### Finding the biaxial strain in the (001) plane that gives BiFeO3 (P4mm) a chosen strain normal to the plane

This example asks at which biaxial strain in the (001) plane the strain normal to the plane of BiFeO3 (P4mm) equals 1.969 %, to within 0.200 %. We answer it by calculations in VASP with rev-vdW-DF2. Calculations are available only at the following settings: -1.6, -0.8, +0.8 and +1.6 %.

The search begins at +0.8 %, where the result is -1.034 %.
The value so far is too low. Since a crystal that is stretched in a plane usually gets thinner across it, the next setting should lie on the side this indicates, so we try -1.6 %. It gives 1.967 %.
With this, the target of 1.969 % is met within the tolerance, and the search is complete.